The volume per atom of TiFeCoPt (P4mm) as a function of strain along [110] under uniaxial stress

For TiFeCoPt (P4mm), we seek the strain along [110] under uniaxial stress at which the volume per atom comes to 13.78 Å³ within 0.02 Å³, using PBE calculations in VASP. Calculations are available only at 0, +1, +2 and +3 %, so the answer must be chosen from these settings.

At 0 %, the starting point, the result is 13.61 Å³. Because stretching a crystal usually gives it more volume, a value that is too low calls for a move to +2 %. That setting gives 13.75 Å³.

A further step in the same direction, to +3 %, gives 13.83 Å³, the last one having fallen short of the target. The target of 13.78 Å³ falls between the results for the neighbouring settings +2 % and +3 %, yet both miss it by more than the tolerance. The nearest result is 13.75 Å³ for +2 %. Linear interpolation places the target at about +2.4 %.